# Selection of a crystal by maximum gap near the Fermi level from point defects in crystals that contain aluminium

Among 8 point defects in crystals that contain aluminium, one with a maximum gap near the Fermi level of 2.27 eV, within 0.06 eV, was sought. Candidates were calculated one after another with PBEsol in VASP. The table below records the distance to the site's neighbours of each candidate, taken from earlier calculations.

```
candidate  crystal structure                                                               defect  mean distance to neighbours (Å)
Al4C3                   R-3m  N-doped, −1.5% biaxial strain in the (0001) plane, cell of 28 atoms                            1.912
AlGa2As3                Imm2                                           In-doped, cell of 30 atoms                            2.601
AlGaIn2P4              P-4m2                                                               25% Sn                            2.548
AlGa2P3                 P3m1                                           Pb-doped, cell of 36 atoms                            2.651
Al5AsP4                I-4m2                                            S-doped, cell of 30 atoms                            2.427
AlN              zinc blende                                                              3.7% Ge                            1.884
Al3AsP2                 P3m1                                           Ti-doped, cell of 24 atoms                            2.418
LiAlS2                   R3m                                           Sn-doped, cell of 28 atoms                            2.638
```

Among point defects in crystals that contain aluminium, a larger distance to the site's neighbours had mostly gone with a smaller maximum gap near the Fermi level in earlier results. The search used this as a guide, within point defects in crystals that contain aluminium only.

Candidate 1, Pb-doped AlGa2P3, gave a maximum gap near the Fermi level of 0.85 eV. Below target, so the search moved to a smaller distance to the site's neighbours: N-doped Al4C3 (1.912 Å) gave 1.19 eV. Too low. A smaller distance to the site's neighbours was sought, and AlN with 3.7% Ge, at 1.884 Å, gave 3.13 eV. The search, aimed at 2.27 eV, stopped with no candidate left to try in the indicated range. The data collected and the rule guiding the search put the distance to the site's neighbours of the wanted crystal between 1.884 Å and 1.912 Å. The closest value obtained was 3.13 eV, for AlN with 3.7% Ge.